# Matching a prescribed minimum optical phonon frequency within a set of crystals of space group P31m

Among 9 crystals of space group P31m, the aim is to find one with a minimum optical phonon frequency of 59.9 cm⁻¹, within 3.0 cm⁻¹, calculating one candidate at a time with PET-OMat-S+D3(BJ) in UPET. Each candidate's mean atomic mass is known in advance, as the following table shows.

| candidate | mean atomic mass (u) |
|---|---|
| MgZn3Be2Se6 | 59 |
| Hg6TeS5 | 124 |
| Sc2Al3InN6 | 31 |
| Sn3Se5S | 87 |
| In5BN6 | 56 |
| In6As5N | 90 |
| Cd6TeS5 | 80 |
| MgZn3Sn2Se6 | 78 |
| MgZn3Hg2Se6 | 91 |

As earlier results for crystals of space group P31m show, those with a higher mean atomic mass tend to have a lower minimum optical phonon frequency, which serves as a guide in choosing candidates.

First, MgZn3Hg2Se6 is calculated, giving a minimum optical phonon frequency of 29.7 cm⁻¹. Since the value is too low, a crystal with a lower mean atomic mass is chosen next. This is MgZn3Sn2Se6, with 78 u, and it gives 12.3 cm⁻¹. Contrary to expectation, the value for MgZn3Sn2Se6 moves away from the target. Clearly mean atomic mass is not the only factor, and the search continues. To bring the value up, the next candidate is In5BN6, whose mean atomic mass is lower at 56 u. The result is 94.5 cm⁻¹. Linear estimation from the last two results gives a mean atomic mass of about 65 u. Of the remaining crystals, MgZn3Be2Se6, at 59 u, lies nearest, and it yields 61.7 cm⁻¹. With this result inside the tolerance, the search among crystals ends after four runs.